### The volume per atom of Cr2WMoN4 (P3m1) versus the biaxial strain in the (0001) plane, and where it meets the target

The question is at which biaxial strain in the (0001) plane the volume per atom of Cr2WMoN4 (P3m1) reaches 8.96 Å³, within 0.02 Å³. I answered it with calculations using PBE in VASP 6.6.1. Runs were only possible at -3, -2, -1 and 0 %, so the answer is limited to those points.

First try: 0 %, which gives 9.24 Å³.

Here the physics helps: stretching a crystal usually gives it more volume. With the current value too high, the search moves to −2 %, giving 8.96 Å³.

That matches 8.96 Å³ within tolerance, so the search is done.